**Searching among films that contain magnesium for a chosen ionisation energy**

Using VASP 6.6.1 with r2SCAN, we calculate the ionisation energy of 16 films that contain magnesium one at a time, until one reaches 6.27 eV within 0.10 eV. All structures had first been relaxed with PBEsol, and the calculations were then done on those structures. Before starting, it helps to recall the band gap of the candidates, known from earlier calculations:

<table>
<tr><th>candidate</th><th>crystal structure</th><th>film</th><th>band gap (eV)</th></tr>
<tr><td>MgCdTeS(11-20)</td><td>R3m</td><td>4.3 Å</td><td>3.034</td></tr>
<tr><td>KMgSb(10-10)</td><td>P6_3mc</td><td>4.2 Å</td><td>1.234</td></tr>
<tr><td>KMg3In2Bi3(100)</td><td>–</td><td>7 Å, In at the surface</td><td>0.326</td></tr>
<tr><td>MgSiN2(11-20)</td><td>P3m1</td><td>7.7 Å</td><td>2.123</td></tr>
<tr><td>MgCd3Te2S2(11-20)</td><td>R3m</td><td>8.7 Å</td><td>1.998</td></tr>
<tr><td>MgSe(11-20)</td><td>wurtzite</td><td>6.3 Å</td><td>3.468</td></tr>
<tr><td>Mg3NiC4(010)</td><td>Immm</td><td>4.3 Å</td><td>0.733</td></tr>
<tr><td>Mg3Zn2O5(001)</td><td>Immm</td><td>15.0 Å</td><td>1.838</td></tr>
<tr><td>MgO(110)</td><td>rock salt</td><td>11.9 Å</td><td>2.667</td></tr>
<tr><td>CaMg2Bi2(0001)</td><td>P-3m1</td><td>7.6 Å</td><td>1.251</td></tr>
<tr><td>Na2Mg2SbAs(110)</td><td>Pmma</td><td>9.0 Å</td><td>1.353</td></tr>
<tr><td>Y2MgC2(11-20)</td><td>P-6m2</td><td>7.5 Å</td><td>0.201</td></tr>
<tr><td>LiMgSb(110)</td><td>half-Heusler</td><td>6.7 Å</td><td>0.529</td></tr>
<tr><td>MgSiAs2(110)</td><td>I-42d</td><td>6.3 Å</td><td>0.571</td></tr>
<tr><td>MgCdSeS(11-20)</td><td>R3m</td><td>8.3 Å</td><td>2.654</td></tr>
<tr><td>MgO2(11-20)</td><td>R-3m</td><td>7.9 Å</td><td>2.855</td></tr>
</table>

To choose among the candidates, we use a trend seen in earlier results for films that contain magnesium: those with a larger band gap mostly show a higher ionisation energy. Our starting candidate is KMgSb(10-10). Its ionisation energy turns out to be 3.56 eV. We are below the target, and a crystal with a larger band gap comes next: MgSe(11-20), at 3.468 eV. Its result is 6.40 eV. From a linear estimate based on the last two runs, the target should lie at a band gap near 3.366 eV. The closest candidate left is MgCdTeS(11-20), with 3.034 eV. Its result is 6.26 eV. This is close enough to the target, so we have found the crystal in question.